Which of 8 crystals of space group Cm that contain sulfur has a band gap of 1.56 eV, to within 0.03 eV? To answer this, the band gap is calculated candidate by candidate with PBE+D3, using GPAW. The geometries entering the calculations had been obtained earlier by relaxation with r2SCAN.

Already available for every candidate is the mean atomic mass, listed in the following table.

```
candidate    mean atomic mass (u)
ZnCd3TeSe2S                    90
Mg5PbTeSe4S                    67
Zn3CdTeSe2S                    78
ZnCd5S6                        68
Cd5HgS6                        80
Cd5PbS6                        80
Mg5PbSe4S2                     59
MgCd5S6                        65
```

Earlier results for crystals of space group Cm that contain sulfur show that those with a higher mean atomic mass mostly have a smaller band gap, and this guides the choice of the next candidate.

We begin with Zn3CdTeSe2S, and the calculation gives 0.86 eV. The result is below the target, so we continue with Mg5PbSe4S2, a candidate with a lower mean atomic mass (59 u), and obtain 1.58 eV. This crystal thus meets the target within the tolerance, which concludes the search after two runs.